At which pressure does the mean nearest-neighbour distance of Hf4WSi5 (R-3m) come to 2.582 Å, within 0.002 Å? This is determined with PBEsol in the unnamed code. Computations were restricted to 0, 3, 6 and 9 GPa.

The first run, at 6 GPa, gives 2.567 Å. The value so far is too low. Since pressure usually brings the atoms closer together, the next setting is 0 GPa, which gives 2.601 Å. A straight line through the last two runs reaches the target at about 3.4 GPa. The nearest available setting, 3 GPa, gives 2.583 Å. This meets the target within tolerance, which ends the search.

Below, each run is listed in the order in which it was carried out.

```
pressure (GPa)  mean nearest-neighbour distance (Å)
6                                             2.567
0                                             2.601
3                                             2.583
```